Goal: a volume per atom of 21.332 Å³ for Si2Ge (P3m1), within 0.020 Å³, by adjusting the strain along [0001] under uniaxial stress. Calculations: PW91, GPAW 26.7.0. Runs are possible at -1, 0, +1 and +2 % and at no other settings.

I started at 0 %, which gives 21.487 Å³. The result so far is too high. Since stretching a crystal usually gives it more volume, I moved to -1 %, which gives 21.342 Å³. The target of 21.332 Å³ is met within the tolerance, and the search stops.